**Tuning the density of TiWO5 (Pmn2_1) by biaxial strain in the (001) plane**

The aim is to find the biaxial strain in the (001) plane at which TiWO5 (Pmn2_1) has a density of 5.519 g/cm³, within 0.010 g/cm³. Method: PBE in the unnamed plane-wave code. The available settings are -1.6, -0.8, 0, +0.8 and +1.6 %, and no others can be run.

The first run, at 0 %, gives 5.462 g/cm³.

So far the result is too low. Because stretching a crystal usually lowers its density, the search moves to -0.8 %, which gives 5.513 g/cm³.

The result lies within the tolerance, so no further run is needed.